Finding the share of S replaced by O at which CrSBr (single layer) reaches a given lattice parameter a

We wish to determine the share of S replaced by O for which CrSBr (single layer) has a lattice parameter a of 3.2722 Å, allowing a tolerance of 0.0100 Å. Each trial is a calculation with LDA, carried out in SIESTA. The admissible settings for a run are 0, 25, 50, 75 and 100 %. No other values can be treated.

A first calculation at 50 % gives a value of 3.3113 Å.

This value is too high. One run alone cannot show which way to go, so we next calculate at 100 %, with the result 3.2240 Å.

A linear estimate from the last two results places the target near 72 %. We therefore run at 75 %, the nearest setting available, and obtain 3.2718 Å.

This value is close enough to 3.2722 Å, and the search is complete after three runs.